This example shows how to search for the pressure that brings the lattice parameter c of Hf2SiC (Pmmn) to 7.54 Å, within 0.01 Å. Each run is a PBE calculation in the unnamed plane-wave code. Each calculation has to use one of the settings listed here: 0, 3, 6 and 12 GPa.

A first run at 0 GPa returns 7.59 Å.

At the moment the value is too high. It helps to recall that pressure usually shortens the lattice parameters. Following this, we choose 6 GPa, and the result is 7.49 Å.

A straight line through the last two runs reaches the target at about 3.0 GPa. The nearest setting available is 3 GPa, which gives 7.54 Å.

That is close enough to the target of 7.54 Å, and we can stop.